### Target minimum direct gap for SnS2 (P6_3mc): search over number of layers

The number of layers is sought at which SnS2 (P6_3mc) has a minimum direct gap of 2.387 eV, to within 0.020 eV. The minimum direct gap is calculated with HSE06@PBE using GPAW. Prior to these calculations, the structures were relaxed with PBE+D3(BJ). Calculations are available only at the following settings: 1, 2, 3 and 5 layers.

A first calculation at 5 layers gives 2.288 eV.

The first run used the extreme setting at one end of the available range, and its value was already too low. Only settings on one side of it could therefore raise the value, and the next run used 3 layers, which gave 2.384 eV. The result agrees with the target of 2.387 eV within the tolerance, so no further runs were made.